Finding the biaxial strain in the (11-20) plane that gives InAg9Sn2 (P-6m2) the wanted in-plane stress

At what biaxial strain in the (11-20) plane does the in-plane stress of InAg9Sn2 (P-6m2) come to 1.38 GPa (within 0.20 GPa)? To find out, we ran PET-OMat-S calculations in UPET 0.3.1. Only a fixed set of settings is available for runs, namely -2.4, -1.2, +1.2 and +2.4 %.

Starting at +1.2 %, we get 0.94 GPa.
We know that more stretching needs more tensile stress. With the current value too low, that points toward +2.4 %, which comes out at 1.98 GPa.
No setting hits the target here. +1.2 % and +2.4 % sit next to each other and their results bracket 1.38 GPa, yet both miss the tolerance. The nearest one is +1.2 %, at 0.94 GPa, and interpolating linearly between them puts the target at roughly +1.7 %.